The question addressed here is which pressure gives CdSnO2 (P4mm) a density of 6.829 g/cm³, with a tolerance of 0.030 g/cm³. The answer is obtained from r2SCAN+D3(BJ) calculations in the unnamed code. The set of admissible settings is restricted to 0, 0.5, 1 and 2 GPa.

At 0 GPa, the starting point, the calculation returns 6.559 g/cm³.
At this stage the result is too low. It is known that pressure raises the density. The search therefore moves to 1 GPa, where the calculated value is 6.745 g/cm³.
The direction of the last step was correct, though the target was not yet reached. A run at 2 GPa, further along, yields 6.904 g/cm³.
For the neighbouring settings 1 GPa and 2 GPa, the calculated values enclose the target of 6.829 g/cm³. Neither is within the tolerance, so the search closes without a result. The closest value, 6.904 g/cm³, belongs to 2 GPa, and a linear estimate places the target near 1.53 GPa.

The following table records every run described above, in the order of execution.

| pressure (GPa) | density (g/cm³) |
|---|---|
| 0 | 6.559 |
| 1 | 6.745 |
| 2 | 6.904 |